Searching among single layers for a given electron affinity

Among 15 single layers, one with an electron affinity of 2.859 eV, within 0.080 eV, is sought. Candidates are calculated one at a time with HSE06@PBE in GPAW. Relaxation of the structures was done separately, with PBEsol.

The table lists the band gap of each candidate from earlier calculations.

```
candidate   band gap (eV)
AlHS2               2.897
CaI2                5.073
NaAgBi2Cl8          3.122
NbAgCl6             3.021
WMoO4               1.940
BiClO               3.788
ZrHfS4              2.050
Mg2GeBr6            4.023
BiSb3S6             1.253
WMo3Se8             2.021
W3MoSe8             2.072
ZrTe2               0.917
NaNbCl6             3.997
Hf3SnS8             1.020
Na2SnH6Se6          2.872
```

For single layers, earlier results link a larger band gap to lower values of electron affinity in most cases, which guides the choice of candidate.

The first result, for WMo3Se8, is 3.329 eV.

This is above the target. A candidate with a larger band gap should help, and Na2SnH6Se6 has one, at 2.872 eV. Its result is 3.188 eV.

A straight line through the last two results puts the target at a band gap of about 4.858 eV. Of the crystals left, CaI2 comes nearest (5.073 eV), and it gives 2.200 eV.

A linear estimate from the last two results points to a band gap of about 3.605 eV. The nearest remaining candidate is BiClO, at 3.788 eV, which gives 4.232 eV.

This is more than the target, which points toward a larger band gap. Mg2GeBr6, with 4.023 eV, gives 2.889 eV.

The search therefore ends here with the crystal sought.